Finding the share of In replaced by Al that gives In8Sb3As2P3 (Pm) the wanted lattice parameter b

The question here is at which share of In replaced by Al the lattice parameter b of In8Sb3As2P3 (Pm) reaches 8.35 Å, within 0.03 Å. We answer it with PBEsol calculations in VASP. Runs can only be done at the following settings: 0, 12.5, 62.5, 87.5 and 100 %.

The first result, at 12.5 %, is 8.68 Å. The value is too high, but one run does not show the direction. We try 62.5 % next and get 8.35 Å. With that, the result is inside the tolerance and no further runs are needed.